# Finding the strain along [001] under uniaxial stress that gives TiIrO4 (Cmmm) a chosen density

At what strain along [001] under uniaxial stress does the density of TiIrO4 (Cmmm) reach 7.96 g/cm³, to within 0.01 g/cm³? We answer this with PBEsol calculations in Quantum ESPRESSO 7.5. Since calculations could be done at -2, -1, 0, +1 and +2 % only, the question must be answered among these values.

The search opens with a run at 0 %, which gives 7.99 g/cm³. +2 % is the next choice: the value is too high, and stretching a crystal usually lowers its density. It yields 7.93 g/cm³. From a straight line through the two latest points, the target should lie at roughly +1.0 %. A run at +1 %, the nearest setting to this, yields 7.96 g/cm³. That is close enough to 7.96 g/cm³, and the search stops after three runs.